Search over thickness of a film with (100) faces for a target density of states near the Fermi level in NbMnGe4 (C2/m)

At which thickness of a film with (100) faces does the density of states near the Fermi level of NbMnGe4 (C2/m) come to 0.68 states/eV per atom, within 0.01 states/eV per atom? This is determined by calculations with PBE in GPAW. The available settings are limited to 4.2, 8.4, 12.6 and 16.8 Å, and no runs are possible in between.

Starting at 12.6 Å, the result is 0.57 states/eV per atom.

The value falls short of the target. To establish which way to go, a run at 8.4 Å follows. It gives 0.68 states/eV per atom. This is within tolerance of the target, and the search ends.